Which of the crystals that contain mercury has the minimum direct gap we need

To find which of 13 crystals that contain mercury has a minimum direct gap within 0.1 eV of 2.3 eV, I calculated the candidates in turn with LAK, using VASP. All structures had been relaxed with PBEsol first, and I used them as they were. For guidance I used the known mean atomic mass of each candidate, given in this table.

| candidate | structure | mean atomic mass (u) |
|---|---|---|
| MgHg5Se3S3 | Pm | 113.36 |
| Zn7HgTe2S6 | P3m1 | 69.11 |
| Cd5HgSeS5 | P3m1 | 83.49 |
| HgCdSe2 | P3m1 | 117.74 |
| Zn3Hg3Se5S | P3m1 | 102.07 |
| Cd2Hg3Te4Se | Imm2 | 141.60 |
| HgAs2O6 | P-31m | 49.60 |
| HgPbSe2 | P3m1 | 141.43 |
| Cd5HgSe6 | P3m1 | 103.04 |
| HgGeSe2 | Pmn2_1 | 107.79 |
| Mg2Hg3Te5 | Imm2 | 128.84 |
| HgCdSe2 | P-4m2 | 117.74 |
| Mg2Hg3S5 | Imm2 | 81.07 |

From what we already know about crystals that contain mercury, a smaller minimum direct gap usually comes with a higher mean atomic mass. That guided the next pick.

First up was HgCdSe2 (P3m1), at 0.4 eV. That was too low. I tried Zn7HgTe2S6 next, with a mean atomic mass of 69.11 u, which is lower, and found 0.7 eV. As the last result was too low, the search moved to a lower mean atomic mass and took HgAs2O6 (49.60 u), giving 2.3 eV. That makes this the crystal I was after, matching 2.3 eV closely enough.